## Finding the pressure at which Ni3Cu3Sn2 (Pmm2) reaches a target lattice parameter c

In this protocol the pressure is varied until the lattice parameter c of Ni3Cu3Sn2 (Pmm2), calculated with PBE in VASP 6.6.1, matches 4.662 Å within 0.005 Å. Within the present set of calculations, the setting can take only the values 0, 2, 4 and 6 GPa, and values in between are not accessible.

We begin at 0 GPa, where the calculation yields 4.678 Å.

As the current result is too high and pressure usually shortens the lattice parameters, the search continues on the side this indicates, with 2 GPa. That run gives 4.653 Å.

Since 0 GPa and 2 GPa are adjacent settings whose results bracket the target of 4.662 Å, and neither result falls within the tolerance, the search closes without success. The best available choice is 2 GPa, at 4.653 Å, and the straight line joining the two results meets the target at about 1.3 GPa.